At what share of Y replaced by Al does Y3InN4 (Pmmm) have a lattice parameter a of 3.30 Å, within 0.02 Å? This is determined by calculation, using revPBE in SIESTA 5.4.2. Runs are limited to 0, 33.3, 66.7 and 100 %, and no intermediate settings are available.

The first run, at 0 %, gives 3.47 Å. Because the first setting was at the edge of the range and its value was too high, the remaining settings all lie in one direction. 33.3 % follows and returns 3.31 Å. This is within tolerance of the target, so the search ends after two runs.